Finding the biaxial strain in the (001) plane that gives In2AuSb2 (P-1) a chosen volume per atom

At what biaxial strain in the (001) plane does the volume per atom of In2AuSb2 (P-1) come to 24.93 Å³, give or take 0.04 Å³? This search answers the question with PBEsol calculations run in VASP. Runs are available at -1.5, -0.75, 0, +0.75 and +1.5 % and at no other settings.

The first run, at 0 %, gives 24.57 Å³.

The value obtained so far is too low. Since stretching a crystal usually gives it more volume, the next run uses +0.75 %, which gives 24.81 Å³.

The change was in the right direction but too small. Going further, to +1.5 %, gives 25.03 Å³.

No setting reaches the target of 24.93 Å³. It lies between the results for the neighbouring settings +0.75 % and +1.5 %, but neither is within the tolerance. The closest is +1.5 %, with 25.03 Å³. A straight line between the two results would reach the target at about +1.16 %.